Which of the 11 crystals that contain tellurium has a density of 7.834 g/cm³, within 0.100 g/cm³? To answer this, candidates were calculated one after another with LDA in CP2K.

The following table gives the known mean atomic mass of each candidate.

```
candidate    structure  mean atomic mass (u)
ZnHgTeS           Pmm2                106.41
Sb4Te4SeS         P2/m                110.85
Mo2TeS3          P-3m1                 69.28
HgPbSb2Te5        P3m1                143.26
Al4Te2SeS         P31m                 59.27
Ca4TeSe3         Pm-3m                 65.60
Sn2TeS3           R-3m                 76.87
MnTe              Cmcm                 91.27
Sb3AsTe5Se          Cm                115.72
Zn6Te2Se3S        P3m1                 76.37
MgZn3Te2Se2       P3m1                 79.20
```

The selection relied on a trend seen in earlier results for crystals that contain tellurium, in which a higher mean atomic mass usually accompanies a higher density.

We began with MnTe, for which the density was calculated to be 7.042 g/cm³. With the result below the target, the search moved to Sb4Te4SeS, whose mean atomic mass is higher at 110.85 u, and obtained 6.347 g/cm³. The result for Sb4Te4SeS moved away from the target, contrary to the rule of thumb, which indicates that the mean atomic mass is not the only factor. The search was nevertheless continued. Since the value was too low, HgPbSb2Te5 was calculated next, its mean atomic mass of 143.26 u being higher. The result was 7.840 g/cm³. This crystal thus satisfies the target of 7.834 g/cm³ and concludes the search.